This search addresses the biaxial strain in the (0001) plane at which Tl3Br2Cl (P-6m2) attains a minimum direct gap of 2.176 eV (tolerance 0.007 eV), using SIESTA 5.4.2 at the PBE level. The accessible settings were limited to -2.4, -1.2, 0, +1.2 and +2.4 %, and no intermediate values were considered.

The first run, at 0 %, gives 2.243 eV. A value above the target is obtained, so a second point is required to establish the trend. At +2.4 %, 2.172 eV results. With this value, the target of 2.176 eV is reached within the tolerance after two runs, and the search was stopped. If the runs are interpolated, exactly 2.176 eV is reached at about +2.26 %.